The aim here is to find the share of F replaced by O that gives AgBF5 (P4/n) a lattice parameter a of 6.6519 Å, within 0.0010 Å. All runs use r2SCAN, in the unnamed code. The available runs are limited to 0, 2.5, 5 and 10 %.

The first run, at 0 %, gives 6.6242 Å. Too low a result at the end of the range leaves only one direction open. The first run gave such a result. The next run therefore uses 5 %. It yields 6.6367 Å. By a linear estimate from the last two runs, the target lies at about 11.1 %. The next run is at 10 %, the closest setting. It gives 6.6526 Å. This is within the tolerance. The search ends here.